## Screening of crystals that contain phosphorus for a target band gap

Calculations with WC in FLEUR MaX-R8.1 are used to find, among 15 crystals that contain phosphorus, one with a band gap of 0.27 eV within 0.05 eV. Each calculation treats a single candidate. The crystal structures had previously been relaxed with PBEsol. For all candidates the mean atomic mass is available in advance. It is listed below.

| candidate | structure | mean atomic mass (u) |
|---|---|---|
| Nb2AsP | Cm | 72.93 |
| Ga2InP3 | P3m1 | 57.86 |
| TaNbP2 | Pc | 83.95 |
| GaIn3SbP3 | Pmm2 | 78.61 |
| Zr5P3C2 | R-3m | 57.31 |
| CaMn2P2 | P-3m1 | 42.38 |
| In3As2P | Cmc2_1 | 87.55 |
| Ca2PCl | P3m1 | 36.65 |
| GaInAsP | Pmm2 | 72.61 |
| Li4PCl | R-3m | 15.70 |
| Al3P2N | I-4m2 | 26.15 |
| TaPO4 | Cmmm | 45.99 |
| AlBP2 | P3m1 | 24.93 |
| AlBP2 | R3m | 24.93 |
| AlIn3P4 | P-43m | 61.92 |

The selection relies on a trend found earlier for crystals that contain phosphorus: a higher mean atomic mass mostly accompanies a smaller band gap.

For AlIn3P4, the first candidate, the calculation gives 1.16 eV.

The result exceeds the target. The next candidate is therefore In3As2P, whose mean atomic mass is higher at 87.55 u. Its result is 0.00 eV.

Joining the two most recent results by a straight line indicates a mean atomic mass of about 81.58 u. Among those left, TaNbP2 (83.95 u) lies nearest and gives 0.00 eV.

Since the value is too low, the search moves to a lower mean atomic mass and takes Nb2AsP (72.93 u), which yields 0.00 eV.

This is too low, so a crystal with a lower mean atomic mass is taken next: GaInAsP, with a mean atomic mass of 72.61 u. It gives 0.22 eV.

This is the crystal that was looked for, and the search stops here.